Picking a crystal by its band gap from films that contain barium

Among 11 films that contain barium, which one has a band gap of 0.633 eV, within 0.100 eV? I find out with PBEsol calculations in VASP, one crystal at a time.

The table below lists the mean nearest-neighbour distance of each candidate, taken from earlier calculations.

\begin{tabular}{lrrr}
\hline
candidate & crystal structure & film & mean nearest-neighbour distance (Å) \\
\hline
BaCd2Sb2(10-11) & – & 7 Å, Ba at the surface & 2.92 \\
BaLa2ZrO6(001) & P2\_1/c & 12.0 Å & 2.15 \\
BaRh2As2(101) & I4/mmm & 3.8 Å & 2.54 \\
BaSrO2(11-20) & P-6m2 & 7.3 Å & 2.42 \\
BaMg2(10-10) & P6\_3/mmc & 11.4 Å & 3.30 \\
BaNi2AsP(100) & I4mm & 4.0 Å & 2.35 \\
BaWO4(110) & I4\_1/amd & 8.5 Å & 1.93 \\
Ba3In2O6(101) & I4/mmm & 4.1 Å & 2.23 \\
BaSrLa2(11-20) & – & 8 Å, Ba at the surface & 3.59 \\
BaCa2Si3(100) & – & 7 Å, Ca at the surface & 2.79 \\
Ba2SnO4(001) & I4/mmm & 6.6 Å & 2.29 \\
\hline
\end{tabular}

For films that contain barium, a larger mean nearest-neighbour distance has mostly gone with a smaller band gap in earlier results, and this guides my choice.

1. For BaLa2ZrO6(001), the first candidate, I get a band gap of 2.659 eV.
2. Too high. The next candidate should have a larger mean nearest-neighbour distance, so I pick BaCd2Sb2(10-11) (2.92 Å), which gives 0.583 eV.

It matches the target of 0.633 eV within the tolerance, so this is the crystal I was looking for.